A crystal with a set maximum zone-centre phonon frequency without LO shift among crystals with the fluorite structure

Looking among 9 crystals with the fluorite structure for a maximum zone-centre phonon frequency without LO shift of 261.98 cm⁻¹ within 8.00 cm⁻¹. Maximum zone-centre phonon frequency without LO shift is calculated for one candidate at a time, with PBEsol in VASP 6.6.1. The table gives the mean nearest-neighbour distance of each candidate, taken from earlier calculations.

\begin{tabular}{lr}
\hline
candidate & mean nearest-neighbour distance (Å) \\
\hline
NiPt2 & 2.4583 \\
PbBr2 & 3.1488 \\
BaCl2 & 3.1463 \\
PtSn2 & 2.7962 \\
CrSi2 & 2.4234 \\
HfCl2 & 2.6524 \\
CoAg2 & 2.5543 \\
AcH2 & 2.5283 \\
GePb2 & 3.0651 \\
\hline
\end{tabular}

In earlier results for crystals with the fluorite structure, the maximum zone-centre phonon frequency without LO shift is mostly lower when the mean nearest-neighbour distance is larger. This is used to pick candidates.

1. Run 1 is AcH2, with maximum zone-centre phonon frequency without LO shift at 947.45 cm⁻¹.
2. To bring the result down, BaCl2 was tried, having a larger mean nearest-neighbour distance of 3.1463 Å. It gives 163.77 cm⁻¹.
3. Linear estimate from the last two results: mean nearest-neighbour distance about 3.0689 Å. Closest remaining is GePb2, at 3.0651 Å, giving 112.35 cm⁻¹.
4. With GePb2 the result moved away from the target. So mean nearest-neighbour distance is not all that counts, and the search continues. To bring the value up, we pick a crystal whose mean nearest-neighbour distance is smaller: HfCl2, at 2.6524 Å. The result is 264.46 cm⁻¹.

This crystal meets the target of 261.98 cm⁻¹ within tolerance. Search ends.